For V3MoO8 (Cm) we are looking for the share of V replaced by Ta that gives a formation energy of −2.24 eV/atom, with a tolerance of 0.01 eV/atom. The calculations use PBE in VASP. The list of possible settings is short: 0, 33.3, 66.7 and 100 %. Nothing outside that list can be run.

First we try 33.3 %. The result is −2.33 eV/atom. The result is too low, and we need a second point to know which way to move. At 100 % we get −2.39 eV/atom. That made things worse, which tells us to go the other way. At 0 % we get −2.24 eV/atom. This is close enough to −2.24 eV/atom, and we can stop after three runs.